Suppose we want the lattice parameter a of GaP (zinc blende) to be 5.400 Å, within 0.002 Å. At which pressure does this happen? We find out through calculations with PBEsol, run in ABINIT. Only 0, 0.5, 1 and 2 GPa are available as settings for the runs, and any answer must be chosen from among them.

The first run is made at 0 GPa and gives a value of 5.440 Å. Because the current value is too high, we need to push it the other way. Here a basic physical fact helps: pressure usually shortens the lattice parameters. Following it, we choose 0.5 GPa and obtain 5.429 Å. The last two runs define a straight line that crosses the target at around 1.82 GPa. At 2 GPa, the closest setting to that, the result is 5.399 Å. The result lies within the tolerance, which means the search is finished. Reaching 5.400 Å took three runs.